Tuning the mean nearest-neighbour distance of K2BiSbO6 (R3) by biaxial strain in the (10-10) plane

This search concerned the biaxial strain in the (10-10) plane needed for K2BiSbO6 (R3) to reach a mean nearest-neighbour distance of 2.1678 Å, within 0.0020 Å. The mean nearest-neighbour distance was calculated with MACE-MPA-0, using MACE 0.3.16. The calculations were restricted to the settings -4.5, -3, -1.5 and 0 %, and no other values were accessible.

The first run, at −3 %, gave 2.1464 Å. Because stretching a crystal usually moves its atoms apart, and the value obtained so far was too low, the appropriate next setting was −1.5 %. It gave 2.1566 Å.

Drawing a straight line through the last two results placed the target near +0.1 %. The closest setting available was 0 %, and it gave 2.1677 Å. This was within the tolerance, and the search ended there.